At which pressure does the minimum direct gap of CdP2 (Pna2_1) come to 2.472 eV, within 0.004 eV? Calculations with TASK in VASP answer this. Before these calculations, all structures had been relaxed with HSE06. Calculations can be carried out for 0, 1, 2, 3 and 4 GPa only, and at no other setting.

Run 1 at 0 GPa: 2.430 eV.

The first run used an end setting of the range and the result was too low. Only settings on one side remain. The next run uses 2 GPa, which gives 2.474 eV.

This is within tolerance of the target, and the search ends.

For reference, interpolating between runs gives about 1.91 GPa for exactly 2.472 eV.